For Cu (hcp), which pressure brings the Fermi velocity to 9.63 ×10⁵ m/s, within 0.01 ×10⁵ m/s? We calculate it with PBE, using Quantum ESPRESSO. Any run has to use one of 0, 3, 6 and 9 GPa. Settings in between are not available.

At 6 GPa the result is 9.60 ×10⁵ m/s.

The value falls short, but one run gives no direction. At 0 GPa we get 9.54 ×10⁵ m/s.

The linear estimate from the last two runs is about 9.0 GPa. The nearest setting we can use is 9 GPa: 9.63 ×10⁵ m/s.

That lands within the tolerance around the target 9.63 ×10⁵ m/s, and we stop.